We ask at which strain along [11-20] under uniaxial stress the band gap of BaNa2MgPNO8 (P3) reaches 4.296 eV, within 0.010 eV, and answer with rev-vdW-DF2 calculations in CP2K. PBE supplies the relaxed structures on which these calculations rest. Runs are available at 0, +1.2, +2.4 and +3.6 % and at no other setting, so the answer must be one of these.

A first calculation at 0 % gives 4.392 eV.

Our first choice is the setting at one end of the range, and the result is too high. Only one side is left to search. We continue with +1.2 %, which gives 4.333 eV.

If we draw a straight line through the last two results, it hits the target near +2.0 %. At +2.4 %, the nearest setting, we obtain 4.274 eV.

Settings +1.2 % and +2.4 % are neighbours, and their results bracket 4.296 eV. Neither result is close enough. We report +2.4 % as the closest, at 4.274 eV, and a linear interpolation puts the target near +2.0 %.